Screening crystals that contain tin for a target minimum direct gap

To find which of 9 crystals that contain tin has a minimum direct gap of 2.74 eV within 0.10 eV, I calculated the minimum direct gap for one candidate at a time with r2SCAN+D3(BJ) in VASP. The crystal structures were relaxed beforehand with PBE, not with the method used for these values. The mean atomic mass of each candidate, known in advance, is listed here.

| candidate | structure | mean atomic mass (u) |
|---|---|---|
| SnO2 | I-4 | 50.2 |
| SnSe2 | P6_222 | 92.2 |
| SnSiO4 | I-4 | 35.1 |
| SnO2 | rutile | 50.2 |
| Si2SnO6 | C2 | 30.1 |
| SnO2 | P6_222 | 50.2 |
| BaSnO3 | cubic perovskite | 60.8 |
| SiGe2SnO8 | P2/m | 35.0 |
| GaInSn2O6 | R3 | 51.8 |

A rule of thumb from earlier work on crystals that contain tin: where the mean atomic mass is higher, the minimum direct gap is mostly smaller. This guides the choice here.

Starting with GaInSn2O6, the result is 1.76 eV. We are below the target, so I chose SnSiO4, which has a lower mean atomic mass (35.1 u). The calculation gives 4.00 eV. That is too high, so the next candidate should have a higher mean atomic mass: SnO2 (I-4), with 50.2 u. It gives 2.74 eV. So this crystal is the one, found after three runs.